To find the biaxial strain in the (001) plane at which the band gap of HfO2 (I4_1/amd) is 5.37 eV, within 0.02 eV, I ran a series of calculations with r2SCAN in GPAW 26.7.0. I should add that the structures used here had already been relaxed with PBE. The settings open to us are -3, -2, -1 and 0 %, and no other values can be run.

The first setting was -1 %, with a result of 5.11 eV.

It was too low, and without a second point I had no idea which way to go, so I ran -2 % as well, giving 5.25 eV.

A linear estimate from the last two runs gives roughly -2.9 %, and since -3 % is the nearest available setting, I ran that and obtained 5.37 eV.

Since this lies within the tolerance, the search was complete after three runs.

Below is the full list of those runs, kept in the order in which they were made.

```
strain (%)  band gap (eV)
-1                   5.11
-2                   5.25
-3                   5.37
```